A search among crystals of space group Fmmm for a given density

The search covers 11 crystals of space group Fmmm, with a target density of 6.27 g/cm³ and a tolerance of 0.30 g/cm³. The density of one candidate at a time is calculated with PBE in the unnamed code. For every candidate, the mean atomic mass is known in advance, as listed here.

| candidate | mean atomic mass (u) |
|---|---|
| Al2O | 23.3 |
| Ge | 72.6 |
| Mo | 96.0 |
| Ti2W3 | 129.5 |
| Ge2Sn | 88.0 |
| Sc | 45.0 |
| HfN | 96.2 |
| Pd | 106.4 |
| Si2C | 22.7 |
| TiMo2Ge6 | 75.1 |
| Si | 28.1 |

In earlier results for crystals of space group Fmmm, the density is mostly higher when the mean atomic mass is higher. This relation is used to select the next candidate. Candidate 1 is Si2C, and the result is 2.87 g/cm³. This is below the target, so the next candidate has a higher mean atomic mass: Sc, with a mean atomic mass of 45.0 u. It gives 2.97 g/cm³. With the result too low, the search turns to a higher mean atomic mass. TiMo2Ge6, with 75.1 u, gives 7.97 g/cm³. The linear estimate from the last two results is a mean atomic mass of about 64.9 u. Ge, with 72.6 u, is the nearest remaining candidate. Its result is 6.17 g/cm³. This matches the target within the tolerance, so this crystal is the one sought.